## Which biaxial strain in the (010) plane gives TaNbAsP (Imm2) the wanted density

This section looks for the biaxial strain in the (010) plane at which the density of TaNbAsP (Imm2) is 9.373 g/cm³, within 0.020 g/cm³. All runs use LAK in VASP 6.6.1. The accessible settings are limited to -3.6, -2.4, -1.2 and 0 %, and no intermediate values can be run.

A first run at 0 % yields 9.245 g/cm³. So far the result is too low, and stretching a crystal usually lowers its density. This points to -1.2 % as the next setting, which yields 9.373 g/cm³. This meets the target of 9.373 g/cm³ within the tolerance, and no further runs are needed after two runs.